## Matching a wanted effective hole mass within crystals of three elements

The task is to find an effective hole mass of 1.75 mₑ, within 0.06 mₑ, among 14 crystals of three elements. Candidates are calculated one at a time using vdW-DF-cx in SIESTA. All crystals entered the calculations in structures previously relaxed with PBE. The table lists the minimum direct gap for each candidate, taken from earlier calculations.

```
candidate  structure  minimum direct gap (eV)
ScInN2          R-3m                      1.4
AlGa2N3           Cc                      2.4
ScBO3           R-3c                      4.1
ZrGe3O8         P2/m                      1.0
Sc5AlN6         P31m                      0.7
La4S3N2         Pnnm                      1.6
ZrTi3O8         P2/m                      1.9
Y3TaO7          Cmmm                      3.4
La4Te3N2        Pnnm                      0.6
Zr3HfS8        P-4m2                      0.8
Zr3HfSe8       P-4m2                      0.4
Si4Ge5Sn        Imm2                      0.4
Si5GeN8           Pm                      4.1
Ga3AlN4           Pc                      2.3
```

In earlier results for crystals of three elements, the minimum direct gap and the effective hole mass mostly rose together, with a larger minimum direct gap matching a larger effective hole mass. This informs which candidate comes next.

1. The first candidate is Zr3HfSe8, and its effective hole mass comes out as 0.28 mₑ.
2. Since the value is below the target, we turn to Y3TaO7, with a larger minimum direct gap of 3.4 eV. It returns 1.50 mₑ.
3. The value is short of the target, so we pick ScBO3, whose minimum direct gap is larger at 4.1 eV. The calculation gives 1.72 mₑ.

That meets the target of 1.75 mₑ within the tolerance. The search ends here, after three runs.